This page tracks a search through 14 sheets that contain tellurium for an effective electron mass of 0.094 mₑ within 0.010 mₑ, with each candidate calculated separately in GPAW at the r2SCAN+D3(BJ) level.

We start from the band gap of each candidate, which earlier calculations provide, as shown in the following table.

```
candidate             form  band gap (eV)
Al2TeSe       single layer            2.0
WMoTe2S2          3 layers            1.1
GaTeCl        single layer            2.7
GaSb3Te2SeS3  single layer            0.7
BiTeI             3 layers            1.0
AsPTe3            2 layers            0.5
BiSb3Te5Se        2 layers            0.6
W2TeSe2S      single layer            1.6
GaIn3Te4          3 layers            1.0
Mo2TeSe2S         2 layers            1.3
Bi3SbTe6      single layer            1.1
W3MoTeS7      single layer            1.8
W2TeS3        single layer            1.7
Sb2Te3        single layer            0.9
```

Among sheets that contain tellurium, a larger band gap has mostly gone together with a larger effective electron mass in earlier results. We use this to choose the next candidate. Starting with GaSb3Te2SeS3, the effective electron mass is 0.371 mₑ. Because the result is too high, we choose AsPTe3 next, whose band gap of 0.5 eV is smaller. Its value is 0.090 mₑ. That matches the target of 0.094 mₑ closely enough, and this crystal is the one the search was after.